## Locating a target density for Hf3TiB4 (Cmmm) by varying the pressure

The question is at which pressure the density of Hf3TiB4 (Cmmm) reaches 10.04 g/cm³, to within 0.03 g/cm³. Calculations with VASP at the PBEsol level are used to answer it. Calculations are, however, available only at 0, 3, 6, 9 and 12 GPa, so the answer must be drawn from these settings alone.

At 9 GPa, the calculation yields 10.34 g/cm³.

Because pressure raises the density, a value that is too high indicates which side of the range to explore. The next run, at 3 GPa, yields 10.04 g/cm³.

With the target met to within the tolerance, nothing further is required.